Finding the pressure at which Si (P6_3/mmc) has the required volume per atom

At which pressure does the volume per atom of Si (P6_3/mmc) reach 19.411 Å³, within 0.070 Å³? This is answered with PBEsol calculations in VASP 6.6.1. The accessible settings are limited to 0, 2, 4 and 8 GPa, and no intermediate values can be run.

A first run at 4 GPa yields 19.280 Å³. Physically, pressure lowers the volume per atom. The value so far being too low, the next run uses 0 GPa and produces 20.051 Å³. The target lies between the results at 0 GPa and 4 GPa, so the next run is at 2 GPa, between the two. It gives 19.646 Å³. No setting meets the tolerance. The target of 19.411 Å³ lies between the results for 2 GPa and 4 GPa, which are neighbouring settings, but neither result is close enough. The closest is 4 GPa, with 19.280 Å³. A straight line between the two results reaches the target at about 3.3 GPa.